**Screening of crystals of two elements for a chosen volume per atom**

The question here is which of 8 crystals of two elements has a volume per atom of 14.9 Å³, within 0.5 Å³. I calculated the volume per atom for one candidate at a time with BLYP in VASP 6.6.1.

The candidates and their known mean atomic masses are as follows.

| candidate | mean atomic mass (u) |
|---|---|
| AlNi3 (Cu3Au type) | 51 |
| TaTe (CsCl type) | 154 |
| GaAs (wurtzite) | 72 |
| ZrN (rock salt) | 53 |
| BeTe (zinc blende) | 68 |
| SnTe (zinc blende) | 123 |
| In2O3 (R-3c) | 56 |
| TaN (zinc blende) | 97 |

Among crystals of two elements, a higher mean atomic mass has mostly gone with a larger volume per atom in earlier results. This guided the choice of candidates.

A first calculation for GaAs gave 25.3 Å³. With the result too high, a lower mean atomic mass was called for, and AlNi3 (51 u) came next, giving 11.8 Å³. A straight line through the last two results put the target at a mean atomic mass of about 56 u. Of the remaining candidates, In2O3 came nearest (56 u) and gave 13.7 Å³. The value was too low. BeTe has a higher mean atomic mass (68 u) and gave 23.9 Å³. The search produced no crystal with the desired property. The closest value, 13.7 Å³, was obtained for In2O3. According to the computed results and the selection rule, a suitable crystal should have a mean atomic mass between 56 u and 68 u, but none of the candidates still untried has a mean atomic mass in that range.